At which share of Te replaced by S does the density of SiSbTe3 (R-3) come to 4.531 g/cm³, within 0.100 g/cm³? We answer this with calculations using rev-vdW-DF2 in Quantum ESPRESSO. Only the settings 0, 33.3, 50, 83.3 and 100 % were available for the calculations.

At 0 %, the first calculation gives 5.481 g/cm³.

With the first run at an extreme setting and its value too high, every remaining setting lies on one side of it. Of these, we take 50 % next, and it gives 4.570 g/cm³. With this result inside the tolerance, we can stop the search.